This memo tracks a search: for Pd (fcc), what share of Pd replaced by Cu brings the linear thermal expansion coefficient at 300 K to 11.0 ×10⁻⁶/K within 0.2 ×10⁻⁶/K? Each run uses PBEsol in VASP 6.6.1. We can run the calculations at 0, 25, 50, 75 and 100 % and at no other settings.

First up is 100 %, giving 14.1 ×10⁻⁶/K. Too high at the very first setting, which was already at the edge of the range. So the search can only continue on one side, and 75 % is the next stop. It returns 12.6 ×10⁻⁶/K. From the last two runs, a linear estimate lands at about 48 %. The closest setting we can use is 50 %. Result: 12.2 ×10⁻⁶/K. Right direction, not enough distance. The next run is further on, at 0 %, and gives 10.3 ×10⁻⁶/K. The straight line through the two most recent runs hits the target around 18 %. At 25 %, the nearest available setting, we get 11.0 ×10⁻⁶/K. The search ends here, since this is within the tolerance. Total: five runs.